To find which of 13 crystals of three elements reaches a minimum direct gap of 1.51 eV (within 0.07 eV), I ran PBEsol in VASP on one candidate after another. From earlier calculations I already had the mean nearest-neighbour distance of each candidate:

| candidate | mean nearest-neighbour distance (Å) |
|---|---|
| Al3Sb2P (Imm2) | 2.475 |
| Al3InAs4 (Pm) | 2.474 |
| InAgS2 (I-42d) | 2.486 |
| Al4Sb3P (R3m) | 2.552 |
| AlB3As4 (P-43m) | 2.157 |
| La2Pt2O7 (Fd-3m) | 2.106 |
| Lu2Pb2O7 (C2/m) | 2.078 |
| CrMoO6 (Amm2) | 1.687 |
| Zr3Ge3N8 (R-3m) | 2.042 |
| ScHF2 (P4/mmm) | 1.975 |
| Zn2CdTe3 (C222) | 2.690 |
| Cd5Te4Se (I-4) | 2.729 |
| Al2CO (R-3m) | 1.954 |

Among crystals of three elements, a larger mean nearest-neighbour distance has mostly gone with a smaller minimum direct gap in earlier results. I relied on that when picking candidates. First I calculated Lu2Pb2O7 and got 1.16 eV. The value is too low, so ScHF2 is tried next for its smaller mean nearest-neighbour distance of 1.975 Å. It gives 2.89 eV. A straight line through the last two results puts the target at a mean nearest-neighbour distance of about 2.057 Å. Of the candidates left, Zr3Ge3N8 comes nearest with 2.042 Å, and it gives 1.48 eV. This is the one, and the search ends here.